The question is which of 11 magnesium-doped crystals that contain oxygen has a change in volume per atom of 1.2 %, within 0.1 %. The change in volume per atom is calculated for one candidate at a time with PBEsol in VASP 6.6.1.

Earlier calculations give the distance to the site's neighbours of each candidate. The table lists these values.

| candidate | crystal structure | defect | mean distance to neighbours (Å) |
|---|---|---|---|
| ZnSnO3 | R32 | Mg-doped, cell of 40 atoms | 2.1144 |
| Al4GeO8 | C2/m | Mg-doped, cell of 26 atoms | 2.0437 |
| CoAgO2 | P6_3/mmc | Mg-doped, cell of 32 atoms | 2.0064 |
| LiNbO2 | P6_3/mmc | Mg-doped, cell of 32 atoms | 2.0696 |
| YTaO4 | C2/c | Mg-doped, cell of 24 atoms | 2.3351 |
| Li3TaO4 | I-43m | Mg-doped, cell of 32 atoms | 2.0953 |
| Cr2CoO4 | spinel | Mg-doped, cell of 28 atoms | 1.9757 |
| NaLiNb2O6 | R3 | Mg-doped, cell of 40 atoms | 2.1512 |
| AlInCu2O4 | P-3m1 | Mg-doped, cell of 32 atoms | 1.9016 |
| Zn3AlGaO6 | R3m | Mg-doped, cell of 44 atoms | 1.9698 |
| In2Ge2O7 | Fd-3m | Mg-doped, cell of 44 atoms | 2.0492 |

Earlier results for magnesium-doped crystals that contain oxygen show a trend. Those with a larger distance to the site's neighbours mostly have a smaller change in volume per atom. This guides the choice of candidate. First, Mg-doped In2Ge2O7 is calculated. It gives −0.5 %. The result falls short. Next comes Mg-doped AlInCu2O4, with a smaller distance to the site's neighbours of 1.9016 Å. The calculation gives 1.2 %. The crystal matches the target within the tolerance. No further candidates are needed.